At what thickness of a film with (110) faces does the work function of CuAu (P4/mmm) come to 5.396 eV, within 0.010 eV? To find out, we ran LDA calculations in GPAW at several settings. The geometries were taken from an earlier relaxation with PBE. Because runs can only be done at 4, 6.1, 8.1 and 10.1 Å, the question has to be settled at one of these settings.

Starting from 10.1 Å, the result is 5.202 eV. Since the extreme setting we began with gave a value that was too low, the search could only proceed in one direction. Running 6.1 Å next gave 5.343 eV. The value changed the right way but fell short, so we push on to 4 Å, which yields 5.397 eV. That is close enough to the target of 5.396 eV, and no further runs are needed.